Screening boron vacancies for a set value of defect formation energy

This search runs through 13 boron vacancies to find a defect formation energy of -0.9 eV, allowing 0.2 eV. Calculations with SevenNet-l3i5 in SevenNet are done for one crystal at a time.

The table lists the outward shift of the neighbours of each candidate, taken from earlier calculations.

```json
[
  {"candidate": "GaBP2", "crystal structure": "R3m", "defect": "B vacancy, cell of 27 atoms", "mean outward shift of neighbours (Å)": -0.3},
  {"candidate": "Al3GaB2N6", "crystal structure": "Cm", "defect": "B vacancy (site 2 of 2), cell of 35 atoms", "mean outward shift of neighbours (Å)": 0.3},
  {"candidate": "BN", "crystal structure": "wurtzite", "defect": "B vacancy, cell of 35 atoms", "mean outward shift of neighbours (Å)": 0.1},
  {"candidate": "FeCo2NiB4", "crystal structure": "Amm2", "defect": "B vacancy (next to 2 B, 3 Co, 2 Fe and 2 Ni), cell of 23 atoms", "mean outward shift of neighbours (Å)": 0.0},
  {"candidate": "EuB6", "crystal structure": "Pm-3m", "defect": "B vacancy, cell of 27 atoms", "mean outward shift of neighbours (Å)": 0.0},
  {"candidate": "B3AsP2", "crystal structure": "Pmm2", "defect": "B vacancy (site 3 of 4), cell of 23 atoms", "mean outward shift of neighbours (Å)": 0.0},
  {"candidate": "HfB2", "crystal structure": "P6/mmm", "defect": "B vacancy, cell of 23 atoms", "mean outward shift of neighbours (Å)": 0.1},
  {"candidate": "MoB2", "crystal structure": "R-3m", "defect": "B vacancy (site 1 of 2), cell of 23 atoms", "mean outward shift of neighbours (Å)": 0.1},
  {"candidate": "B4C", "crystal structure": "R-3m", "defect": "B vacancy (next to 5 B and 1 C), cell of 59 atoms", "mean outward shift of neighbours (Å)": 0.0},
  {"candidate": "BPO4", "crystal structure": "I-4", "defect": "B vacancy, cell of 29 atoms", "mean outward shift of neighbours (Å)": 0.1},
  {"candidate": "B2AsP", "crystal structure": "P-4m2", "defect": "B vacancy, cell of 31 atoms", "mean outward shift of neighbours (Å)": 0.0},
  {"candidate": "B6P", "crystal structure": "R-3m", "defect": "B vacancy (next to 5 B and 1 P), cell of 27 atoms", "mean outward shift of neighbours (Å)": 0.0},
  {"candidate": "BaB6", "crystal structure": "R-3m", "defect": "B vacancy, +3% biaxial strain in the (111) plane, cell of 27 atoms", "mean outward shift of neighbours (Å)": 0.1}
]
```

Earlier results for boron vacancies show that those with a larger outward shift of the neighbours mostly have a higher defect formation energy. This guides the choice.

The first candidate is the B vacancy in B4C. Its defect formation energy comes out as 2.9 eV. This is too high, so a crystal with a smaller outward shift of the neighbours is next: the B vacancy in GaBP2, with -0.3 Å. It gives -0.8 eV. This crystal is the one sought, and the search ends.